# NbWTe2S2 (P3m1): locating a target volume per atom as a function of strain along [11-20] under uniaxial stress

The strain along [11-20] under uniaxial stress required for the volume per atom of NbWTe2S2 (P3m1) to reach 23.02 Å³, within a tolerance of 0.02 Å³, is located by a series of rVV10 runs in the unnamed plane-wave code. Runs could be performed at -3, -2, -1 and 0 % only.

The search is started at -1 %, where 23.15 Å³ is obtained. The current value was too high. Given that stretching a crystal usually gives it more volume, a run at -3 % was carried out, and 22.88 Å³ was found. A linear estimate from the last two runs places the target near -2.0 %, so the closest available setting, -2 %, is used next and yields 23.02 Å³. The target of 23.02 Å³ is thus met within the tolerance, and no further runs were required.